The task is to find the pressure at which LiTaO3 (R-3c) has a band gap of 3.346 eV, within 0.009 eV, using AM05 calculations in SIESTA 5.4.2. The structures themselves come from an earlier relaxation with PBEsol. Runs are possible at 0, 4, 8, 12 and 16 GPa, and at no other settings.

The search opens at 0 GPa, with a result of 3.159 eV. A shortfall at the very edge of the range tells us where not to look. The search therefore continues on the one remaining side with 4 GPa, which returns 3.244 eV. Going by a straight line through the last two runs, the target should be near 8.8 GPa. The nearest setting, 8 GPa, produces 3.287 eV. A linear estimate puts the target at about 13.5 GPa. With 12 GPa as the closest available setting, the calculation returns 3.318 eV. By a linear estimate from the last two runs, the target lies near 15.6 GPa. The run at 16 GPa, the nearest setting available, gives 3.345 eV. That is within the tolerance, so the search ends after five runs.